## Selecting a crystal with a target longitudinal speed of sound from crystals that contain nickel

Among 11 crystals that contain nickel, the search is for a crystal with a longitudinal speed of sound of 5.00 km/s, within 0.05 km/s, and the candidates are taken one by one and calculated with MACE-MPA-0 using MACE. The search can draw on the mean atomic mass, known for every candidate and set out in the table below.

| candidate | structure | mean atomic mass (u) |
|---|---|---|
| Fe2CoNi2 | I4mm | 58 |
| MnFeNi4Pt2 | C2/m | 92 |
| Co2NiPdGe4 | Pm | 72 |
| Ni2Si3Ge | Pn-3m | 46 |
| Ni2IrSi6 | I4/mmm | 53 |
| MnZn2Al2Ni3 | P4/mmm | 52 |
| Ni3Au | Cu3Au type | 93 |
| ZrNi3Si3Ge | Pm | 53 |
| NiPtSiGe | Pmc2_1 | 89 |
| Fe3NiAsP | Pmn2_1 | 55 |
| Ni4PtGe | P-6m2 | 84 |

For crystals that contain nickel, earlier results indicate that a higher mean atomic mass mostly comes with a lower longitudinal speed of sound. This relation is used to direct the search. The search begins with Ni4PtGe, whose longitudinal speed of sound comes out as 4.57 km/s. Because the value is below the target, Co2NiPdGe4 is tried next, since its mean atomic mass of 72 u is lower. It returns 4.99 km/s. This crystal thus meets the target of 5.00 km/s, which concludes the search.